**Finding a crystal with a target density among crystals of space group Cmmm that contain palladium**

Among 14 crystals of space group Cmmm that contain palladium, I look for a density of 10.4 g/cm³ within 0.3 g/cm³. Each candidate is calculated in turn with PET-OMat-S in UPET.

Each candidate's mean atomic mass is known in advance, as listed in the following table.

```
candidate    mean atomic mass (u)
LaPd2Pt3                    156.2
LaPdPt4                     170.9
Fe2PdPt                     103.3
CoPd3Si8                     50.2
CrNiPdPt                    103.0
CoNiPd2                      82.6
Co2PdPt                     104.8
CaZn4Pd                      68.0
CoNiPdPt                    104.8
BaSrPd4As4                   95.0
BaPd3O4                      65.1
CoNi4PdSi12                  41.0
Fe3Co2Pd                     65.3
Ni3Pd                        70.6
```

In earlier results for crystals of space group Cmmm that contain palladium, candidates with a higher mean atomic mass mostly showed a higher density. I choose the next candidate accordingly.

I begin with CoNiPdPt and find a density of 13.0 g/cm³. The result exceeds the target. I therefore choose Ni3Pd, whose mean atomic mass is lower at 70.6 u, and obtain 9.7 g/cm³. Following a straight line through the last two results, the target should lie near a mean atomic mass of 77.9 u. The closest remaining candidate, CoNiPd2 at 82.6 u, gives 10.4 g/cm³. This crystal is the one sought, as its value is close enough to 10.4 g/cm³ to meet the tolerance.